Which of the vanadium-doped crystals that contain germanium has the wanted change in volume per atom

Among 11 vanadium-doped crystals that contain germanium, which one has a change in volume per atom of -0.244 % (within 0.060 %)? We compute candidates singly with PBE in GPAW.

We start from the distance to the site's neighbours of the candidates, which earlier calculations provide and the following table shows.

| candidate | crystal structure | defect | mean distance to neighbours (Å) |
|---|---|---|---|
| Si5Ge8Sn3 | Pmm2 | V-doped, cell of 32 atoms | 2.48 |
| WMoSi2Ge2 | P4mm | V-doped, cell of 24 atoms | 2.65 |
| Si3Ge3N8 | Cc | V-doped, cell of 28 atoms | 1.86 |
| TaSiGe | P3_212 | V-doped, cell of 27 atoms | 2.72 |
| Ti2Pt2SiGe | R3m | V-doped, −0.8% biaxial strain in the (0001) plane, cell of 24 atoms | 2.80 |
| WSiGe | I4mm | V-doped, cell of 27 atoms | 2.66 |
| Si2Ge3SnN8 | Pm | V-doped, cell of 28 atoms | 1.87 |
| Ti2GeC | P6_3/mmc | V-doped, cell of 32 atoms | 2.07 |
| Ge3N4 | P6_3/m | V-doped, cell of 28 atoms | 1.87 |
| Si2GeC | R3m | V-doped, cell of 28 atoms | 2.20 |
| Si2GeSn | Pmm2 | V-doped, −2.4% biaxial strain in the (001) plane, cell of 32 atoms | 2.54 |

We let earlier results guide the choice: for vanadium-doped crystals that contain germanium, the change in volume per atom is mostly smaller where the distance to the site's neighbours is larger.

1. We start with V-doped Si2Ge3SnN8, which gives 0.742 %.
2. The result exceeds the target. Next comes V-doped Si5Ge8Sn3, whose distance to the site's neighbours is larger at 2.48 Å, and it yields 0.432 %.
3. The value lies above the target, so the next candidate has a larger distance to the site's neighbours: V-doped Ti2Pt2SiGe at 2.80 Å, giving -0.214 %.

The result satisfies the target -0.244 %, so the search ends here. It takes three runs.